Target: a minimum direct gap of 2.308 eV for NaNbO3 (R3c), within 0.007 eV, set by biaxial strain in the (0001) plane. Runs use WC in SIESTA. Calculations are available only at 0, +0.8, +1.6 and +2.4 %.

Starting at +2.4 % gives 2.227 eV. The first run sat at one end of the settings and fell short of the target. Only one side is left to search, so +0.8 % comes next, with 2.311 eV. The target 2.308 eV is met within the tolerance, which ends the search after two runs.